Question: which of 10 films with (100) faces has a minimum direct gap of 3.0 eV, within 0.2 eV? The minimum direct gap is calculated with LDA in Quantum ESPRESSO 7.5, one candidate at a time.

Mean nearest-neighbour distance for each candidate, from earlier calculations:

```
candidate       crystal structure                    film  mean nearest-neighbour distance (Å)
SnPb4Se5(100)              I4/mmm                   8.5 Å                               2.8123
Ga3AsP2(100)                I-4m2                   3.9 Å                               2.2859
SiO2(100)                P4_12_12                   4.9 Å                               1.6186
Al2O3(100)                   C2/m                  11.4 Å                               1.7782
YSc5N6(100)                  C2/m                   9.6 Å                               2.0888
Sr2HfTiO6(100)               I4/m                   8.3 Å                               2.0217
IrSbS(100)                 Pmn2_1                   3.8 Å                               2.3531
Cd2SeS(100)                Pmn2_1                   6.3 Å                               2.4783
GaIn2As3(100)               I-4m2                   4.2 Å                               2.4822
Zr2Hf3O10(100)                  –  9 Å, Zr at the surface                               2.0472
```

For films with (100) faces, earlier results indicate that the minimum direct gap is mostly smaller where the mean nearest-neighbour distance is larger. The search uses this to decide which candidate to try.

1. The search starts with Cd2SeS(100). The result is 1.8 eV.
2. Too low. Next is a crystal with a smaller mean nearest-neighbour distance, Ga3AsP2(100) at 2.2859 Å. Result: 1.6 eV.
3. The rule of thumb fails for Ga3AsP2(100). Its result lies further from the target. Other things than the mean nearest-neighbour distance matter too. Search continues. Since the value is too low, we choose Sr2HfTiO6(100), whose mean nearest-neighbour distance is smaller, at 2.0217 Å. Its result is 3.1 eV.

This crystal meets the target. Done.